**Finding a target density among crystals of space group I4/mmm**

Goal: which of 11 crystals of space group I4/mmm has a density of 6.8 g/cm³, within 0.2 g/cm³? Density calculated one candidate at a time, with MS2 in VASP. Table of candidates with their known mean atomic mass:

\begin{tabular}{lr}
\hline
candidate & mean atomic mass (u) \\
\hline
MoGe2 & 80 \\
Sb2SeO2 & 71 \\
Bi2SeO2 & 106 \\
ZrCo2Si2 & 53 \\
As2SeO2 & 52 \\
P2SeO2 & 35 \\
AlTc2 & 74 \\
Al2CoIr & 76 \\
WGe2 & 110 \\
Al2CoRu & 53 \\
AlRe2 & 133 \\
\hline
\end{tabular}

For crystals of space group I4/mmm, a higher mean atomic mass mostly goes with a higher density. That is from earlier results. We use it to pick the next candidate.

First candidate: MoGe2. Density: 9.0 g/cm³.

Over target, so lower mean atomic mass next. Candidate ZrCo2Si2, mean atomic mass 53 u. Result: 6.7 g/cm³.

ZrCo2Si2: 6.7 g/cm³. On target. Finished.